## Searching crystals that contain sulfur for a given minimum direct gap

Let's find a crystal among 9 crystals that contain sulfur whose minimum direct gap is 0.759 eV, within 0.100 eV. We run Elk 10.4.9 with PBE on one candidate at a time. One thing to keep in mind is that the structures were relaxed with PBEsol before these calculations were done. The mean atomic mass is known for each crystal on the list:

```
candidate           mean atomic mass (u)
Cd4Se3S (Cm)                          90
Zn2Cd4Se3S3 (P3m1)                    76
GeSnSeS (R3m)                         76
BaPbS2 (R-3m)                        102
MgSc2S4 (spinel)                      35
CaS (rock salt)                       36
Zn3PbS4 (P3m1)                        66
Mg2SO (P4/mmm)                        24
Te8S (C2)                            117
```

For crystals that contain sulfur, earlier results suggest that a higher mean atomic mass mostly goes with a smaller minimum direct gap. That tells us which candidate to try.

We begin with MgSc2S4. The calculation gives 1.549 eV. Too high. Zn3PbS4, whose mean atomic mass is 66 u, is higher in mean atomic mass and gives 1.301 eV. The result exceeds the target. The next choice, Zn2Cd4Se3S3, has a higher mean atomic mass of 76 u and gives 0.784 eV. This is the crystal we were looking for, so the search ends here.